I look for a surface energy of 2.4 J/m², within 0.1 J/m², among 11 films with (11-20) faces. The calculations are done with PBEsol in Quantum ESPRESSO 7.5, one crystal at a time. Here is the mean nearest-neighbour distance of each candidate, as found in earlier calculations.

| candidate | crystal structure | film | mean nearest-neighbour distance (Å) |
|---|---|---|---|
| TiS(11-20) | WC type | 9.7 Å | 2.41 |
| Ca2IN(11-20) | R-3m | 7.5 Å | 2.50 |
| TiP(11-20) | P6_3/mmc | 3.5 Å | 2.37 |
| Nb2CN(11-20) | R-3m | 6.3 Å | 2.09 |
| In2Bi(11-20) | P6_3/mmc | 5.4 Å | 3.17 |
| Pb5Se2S3(11-20) | R-3m | 4.2 Å | 2.73 |
| Sc3C2F(11-20) | P-3m1 | 5.0 Å | 2.16 |
| InAg(11-20) | WC type | 9.5 Å | 2.81 |
| Zn5Se2S3(11-20) | R3m | 3.9 Å | 2.28 |
| MgSiN2(11-20) | R3m | 4.6 Å | 1.76 |
| TiN(11-20) | WC type | 5.7 Å | 1.98 |

I rely on a pattern seen earlier for films with (11-20) faces: those with a larger mean nearest-neighbour distance mostly show a lower surface energy.

The first candidate is Nb2CN(11-20). It gives 3.0 J/m². That is too high, so I turn to a crystal with a larger mean nearest-neighbour distance: TiP(11-20), at 2.37 Å. It gives 1.5 J/m². Drawing a straight line through the two latest points, I expect the target at a mean nearest-neighbour distance of about 2.20 Å. I take Sc3C2F(11-20), at 2.16 Å, the nearest one left, and obtain 2.4 J/m². This is close enough to the target of 2.4 J/m², so I stop here with this crystal after three runs.